Which pressure gives CaSiO3 (cubic perovskite) the wanted band gap

Target: a band gap of 6.012 eV, within 0.030 eV, for CaSiO3 (cubic perovskite). Setting varied: pressure. Method: HSE06 in VASP. The accessible settings are limited to 0, 3, 6 and 9 GPa.

Run one, at 0 GPa: 5.830 eV. Since the first run sat at the edge of the available settings and fell short of the target, the search can move in one direction only. 3 GPa comes next and yields 6.028 eV. That result meets the target of 6.012 eV within the tolerance. The search stops after two runs. An interpolation between runs puts the setting for exactly 6.012 eV near 2.76 GPa.